At which number of layers does GaInSeS (P3m1) attain an electron affinity of 4.840 eV (tolerance 0.010 eV)? This is addressed with LDA calculations performed in VASP. Structural relaxation was performed with PBE+D3(BJ) before the property calculations. Calculations are available only at the following settings: 1, 2, 3 and 4 layers.

At 2 layers, the initial calculation yields 4.992 eV.

Too high. To determine the trend, a second run is made at 1 layer, yielding 4.841 eV.

The target of 4.840 eV is thus reached within tolerance after two runs.